## Finding a crystal with a set shear modulus among crystals that contain palladium

In this section I try to find which of 9 crystals that contain palladium has a shear modulus of 63.0 GPa to within 3.0 GPa, calculating the shear modulus of one candidate after another with MACE-MPA-0 in MACE.

The following table summarises the volume per atom of each candidate as known from earlier calculations.

| candidate | volume per atom (Å³) |
|---|---|
| MnNi4Pd2Pt (Pmmm) | 13.067 |
| PdPtSiGe (Pc) | 15.773 |
| CoPdGe2 (P2_1) | 14.185 |
| Ni3Pd (Cmmm) | 12.181 |
| NiPd5Ge3 (Amm2) | 14.962 |
| Pd3Pt3Sb2 (I-4m2) | 17.026 |
| Co4Pd (I4/mmm) | 11.910 |
| Co3Ag5PdSn3 (P3m1) | 16.961 |
| Pd3PtS4 (Fmmm) | 19.279 |

Earlier results for crystals that contain palladium show that those with a larger volume per atom mostly have a lower shear modulus, and this trend was used to guide the choice of candidates. I started with CoPdGe2, and its shear modulus comes out as 35.6 GPa. Since the result is too low, I chose a crystal with a smaller volume per atom next, namely Ni3Pd (12.181 Å³), and it gives 87.3 GPa. A straight line through the last two results puts the target at a volume per atom of about 13.123 Å³. Of the remaining candidates, MnNi4Pd2Pt comes closest with 13.067 Å³, and it gives 80.0 GPa. Over three runs, no crystal with the desired properties turned up. According to the guiding rule and the values computed along the way, the volume per atom of the wanted crystal ought to lie between 13.067 Å³ and 14.185 Å³, but none of the remaining candidates does. The nearest value we reached was MnNi4Pd2Pt's, at 80.0 GPa.